For In2Si2O7 (C2/m), which pressure gives a mean nearest-neighbour distance of 1.7258 Å, within 0.0010 Å? We answer this with calculations in UPET, using PET-OMat-S. Only the settings 0, 3, 6 and 12 GPa are available for calculation.

At 6 GPa, the starting point, the result is 1.7193 Å.

So far the result is too low. Given that pressure usually brings the atoms closer together, the setting on the side indicated is 0 GPa, and it yields 1.7337 Å.

The last two points, joined by a straight line, reach the target at about 3.3 GPa. The closest available setting, 3 GPa, gives 1.7262 Å.

That is close enough to the target to count, and the search ends here.

Below, the runs just described are listed in the order in which they took place.

| pressure (GPa) | mean nearest-neighbour distance (Å) |
|---|---|
| 6 | 1.7193 |
| 0 | 1.7337 |
| 3 | 1.7262 |